The target is an ionisation energy of 5.129 eV, within 0.060 eV, among 10 sheets that contain platinum. We evaluate the candidates singly with PBE+D3(BJ) in VASP 6.6.1.

The table below lists the band gap of every candidate from earlier calculations.

| candidate | form | band gap (eV) |
|---|---|---|
| HfPtS4 | 3 layers | 0.850 |
| Pt3SnS8 | 2 layers | 0.933 |
| PtTe2 | turned 180°, Te over Te | 0.327 |
| PdPtCl4 | 2 layers | 1.055 |
| HfPt2S6 | 2 layers | 0.992 |
| VPt2Se6 | 2 layers | 0.176 |
| PtSe2 | parallel, Se over Pt | 0.661 |
| PtS2 | 2 layers | 0.802 |
| PtSeS | 4 layers | 0.000 |
| PtSnSe4 | 3 layers | 0.371 |

The choice follows a trend in earlier results for sheets that contain platinum: a larger band gap usually comes with a higher ionisation energy.

The first candidate is PtTe2, and its ionisation energy comes out as 4.540 eV.

The result falls short of the target. We therefore pick PtSe2, whose band gap is larger at 0.661 eV, and obtain 5.143 eV.

It is the crystal the search is after, so no further candidate is checked.